## Search over strain along [111] under uniaxial stress for a target maximum zone-centre phonon frequency without LO shift in Si5Sn3 (P-43m)

We want to know the strain along [111] under uniaxial stress at which Si5Sn3 (P-43m) has a maximum zone-centre phonon frequency without LO shift of 379 cm⁻¹, to within 1 cm⁻¹. The runs below were done with MACE-MPA-0 in MACE. Calculations are available only at the following settings: -2.4, -1.2, 0, +1.2 and +2.4 %.

We start at 0 %, which gives 365 cm⁻¹.

This value is too low. With only one run we cannot tell in which direction to move, so we try -2.4 % next and get 379 cm⁻¹. This is within the tolerance, so the search stops here.